For Al2Au (I4/mcm), I searched for the biaxial strain in the (110) plane that brings the mean nearest-neighbour distance to 2.6637 Å ± 0.0007 Å. All runs used PBEsol in VASP. Calculations can be carried out at 0, +0.75, +1.5 and +2.25 % and at no other setting.

I began with a run at +0.75 %, which gave 2.6583 Å. The value so far is too low. Since stretching a crystal usually moves its atoms apart, I moved to +2.25 %, which gave 2.6654 Å. Since +0.75 % and +2.25 % bracket the target, I tried +1.5 %, between them, and got 2.6636 Å. The result lies within the tolerance of the target, so no further runs are needed. By interpolation between the runs, the value would equal 2.6637 Å at about +1.542 %.